At what share of N replaced by C is the lattice parameter a of CdGeN2 (P3m1) equal to 3.3026 Å, within 0.0010 Å? We settle this with PET-OMat-S calculations in UPET 0.3.1. Calculations can be done at 0, 5.56, 12.5 and 25 % and at no other settings.

We start at 5.56 % and get 3.3214 Å. That is too high, and one run cannot tell us which way to go, so we try 0 % next. It gives 3.3282 Å. Going by a straight line through the two latest runs, the target sits at about 20.9 %. We run at 25 % and obtain 3.3020 Å. That is within the tolerance, so the search ends here after three runs.